Which of 12 crystals that contain caesium comes to a maximum zone-centre phonon frequency without LO shift of 596.2 cm⁻¹, give or take 30.0 cm⁻¹? To find out, PBEsol calculations in Quantum ESPRESSO are run for one candidate at a time.

The mean atomic mass of every candidate is already known and is listed below.

```
candidate                  mean atomic mass (u)
Cs2HgS2O6 (R-3m)                          56.96
CsRbCu2O4 (Amm2)                          51.18
CsBrF6 (R-3)                              40.85
Cs2LiBiBr6 (Fm-3m)                        96.12
CsCaH3 (cubic perovskite)                 35.20
Cs2PbCl6 (Fm-3m)                          76.19
Cs2NbSbO6 (P4/mmm)                        57.65
CsRbTiF6 (P3m1)                           42.25
CsRbIBr (P4/mmm)                         106.30
CsPbF3 (cubic perovskite)                 79.42
CsKNiF6 (F-43m)                           38.30
Cs2IF (P4/mbm)                           102.93
```

The choice is guided by earlier results for crystals that contain caesium, in which the maximum zone-centre phonon frequency without LO shift mostly falls as the mean atomic mass rises.

Starting with Cs2IF, the calculation gives 190.3 cm⁻¹. The value is too low, which points to a lower mean atomic mass. The next choice, Cs2PbCl6 at 76.19 u, yields 262.9 cm⁻¹. That is too low, so a crystal with a lower mean atomic mass is chosen next: CsRbCu2O4, whose mean atomic mass is 51.18 u. It gives 664.0 cm⁻¹. A straight line through the last two results puts the target at a mean atomic mass of about 55.41 u. Of the candidates left, Cs2HgS2O6 comes nearest, at 56.96 u, and gives 922.4 cm⁻¹. The rule of thumb fails for Cs2HgS2O6, whose result lies further from the target than before. Evidently the mean atomic mass is not the only factor, and the search proceeds. As the result is too high, the search moves to a higher mean atomic mass and takes Cs2NbSbO6 (57.65 u), which comes out at 604.6 cm⁻¹. The result lies within the allowed deviation from the target, and this crystal ends the search.